The task: among 12 antimony-doped crystals, find a crystal with a substitution energy of 7.419 eV, within 0.200 eV. The unnamed code with PBEsol calculates one candidate after another.

We know the change in volume per atom of each candidate from earlier calculations, and the table shows these values.

| candidate | crystal structure | defect | change in volume (%) |
|---|---|---|---|
| CoNi2Si6 | Immm | Sb-doped, cell of 36 atoms | 2.7 |
| Mg2SiO4 | spinel | Sb-doped, cell of 56 atoms | 3.5 |
| Nb2WCN2 | Amm2 | Sb-doped, cell of 30 atoms | 1.6 |
| Si9Ge5 | R3m | Sb-doped, cell of 42 atoms | 0.9 |
| Ga5As3P2 | R3m | Sb-doped, cell of 40 atoms | 1.3 |
| ScIn3S6 | R3 | Sb-doped, cell of 30 atoms | 2.6 |
| MgZn3TeS3 | P3m1 | Sb-doped, cell of 32 atoms | -0.5 |
| Hf5Ge3 | P6_3/mcm | Sb-doped, cell of 32 atoms | 1.2 |
| CdPb3Te4 | R-3m | Sb-doped, cell of 32 atoms | 0.7 |
| InP | wurtzite | Sb-doped, cell of 36 atoms | 1.8 |
| In3AgP2Te2 | P-4m2 | Sb-doped, cell of 32 atoms | 1.2 |
| HfSi2 | Cmcm | Sb-doped, cell of 30 atoms | 2.1 |

Earlier results for antimony-doped crystals guide the search. In these crystals, the substitution energy is mostly higher when the change in volume per atom is larger.

For Sb-doped ScIn3S6, the first candidate, the calculated substitution energy is 2.513 eV. A larger change in volume per atom should raise the value, so we try Sb-doped Mg2SiO4 (3.5 %) and find 7.423 eV. The crystal thus fulfils the condition, and the search ends after two runs.